### Selecting from films that contain gallium by ionisation energy

There are 9 candidates, all of them films that contain gallium. We want one with an ionisation energy of 5.619 eV, accurate to 0.060 eV. The calculations use PBE+D4, run in VASP. All crystal structures had been optimized with PBEsol before the calculations. The table lists the band gap of each candidate. These values come from earlier calculations.

| candidate | crystal structure | film | band gap (eV) |
|---|---|---|---|
| Ga5B2N7(110) | – | 11 Å, B at the surface | 1.3 |
| GaAlAs2(11-20) | P3m1 | 4.0 Å | 1.9 |
| GaIn2SbAs2(11-20) | P3m1 | 8.6 Å | 0.9 |
| Ga5In2N7(110) | – | 11 Å, In at the surface | 0.2 |
| Al2GaP2N(11-20) | P3m1 | 7.3 Å | 1.4 |
| GaAs(11-20) | wurtzite | 10.0 Å | 1.2 |
| Ga2O3(0001) | R-3c | 9.0 Å | 2.9 |
| GaInAsP(11-20) | P3m1 | 8.1 Å | 1.5 |
| Ga2Se3(0001) | P6_122 | 16.0 Å | 1.0 |

Earlier results for films that contain gallium show a trend. Those with a larger band gap mostly have a higher ionisation energy. We use this to guide the choice.

The search begins with Ga2O3(0001), which gives 6.927 eV. The result exceeds the target. The next candidate should have a smaller band gap. We take GaInAsP(11-20), whose band gap is 1.5 eV, and obtain 5.196 eV. From the last two points, a straight line predicts a band gap of roughly 1.8 eV. The nearest remaining crystal is GaAlAs2(11-20), with 1.9 eV. It yields 5.608 eV. The result agrees with the target 5.619 eV within the tolerance. The search ends with this crystal after three runs.